**Searching crystals of three elements for a chosen elastic constant C12**

Among 9 crystals of three elements, we look for one with an elastic constant C12 of 43 GPa, to within 4 GPa. Each candidate is calculated in turn with PET-MAD-S 1.6+D3(BJ), using UPET 0.3.1. Earlier calculations give the volume per atom of each candidate, as listed below.

```
candidate,structure,volume per atom (Å³)
GeBiTe3,P-31m,33.270
Ga6InAs7,R3m,23.239
Sn4Se3S5,P3m1,24.088
Li3BiTe3,R3c,27.741
PtSn3S8,P-3m1,21.708
InAlSb2,P-4m2,31.606
Sc2AlN3,P-3m1,10.130
V3Al3N8,R-3m,9.546
MgZn3I8,P-3m1,32.030
```

Among crystals of three elements, a larger volume per atom has mostly gone with a lower elastic constant C12 in earlier results. We use this to decide which candidate to try. Our first choice is InAlSb2. The result is 23 GPa. That is too low, so we turn to a crystal with a smaller volume per atom: Li3BiTe3, whose volume per atom is 27.741 Å³. It gives 16 GPa. The result for Li3BiTe3 moved away from the target, against the rule of thumb, so the volume per atom is not all that counts. We continue with the search. Since the value is too low, we pick a candidate with a smaller volume per atom. That is PtSn3S8, at 21.708 Å³, which yields 42 GPa. With this crystal the target of 43 GPa is met, and the search ends after three runs.